**Finding the share of Sr replaced by Mg that gives SrO (rock salt) the desired Debye temperature**

This section follows a search for the share of Sr replaced by Mg that brings the Debye temperature of SrO (rock salt) to 488 K, with a tolerance of 10 K, based on PBE+D3(BJ) runs in VASP. Runs are available at 0, 25, 50 and 75 % and at no other settings, which means the setting in question can only be one of these.

At 75 %, the first value obtained is 693 K. With the first run placed at an extreme setting and its result too high, the remaining choices all lay on one side of it. The search therefore continued with 50 %, and the result there was 568 K. From a straight line through the last two runs, the target should be reached at about 34 %. The next run is therefore made at 25 %, the nearest setting available, and gives 491 K. That is close enough to 488 K to fall within the tolerance, and no further runs were needed.